The aim is to find the thickness of a film with (001) faces that brings the mean nearest-neighbour distance of AgReO4 (I4_1/a) to 1.8605 Å within 0.0007 Å. We calculate this with MACE-MPA-0 in MACE. We compute this quantity only at 5.8, 8.7, 11.6 and 14.5 Å.

Starting at 11.6 Å, we obtain a value of 1.8714 Å. This lies above the target, and one point cannot show how the value changes, so a second run follows at 14.5 Å. It gives 1.8739 Å. We reverse direction and run at 5.8 Å, because the last step led away from the target, and obtain 1.8603 Å. This result lies within the tolerance, and the search ends.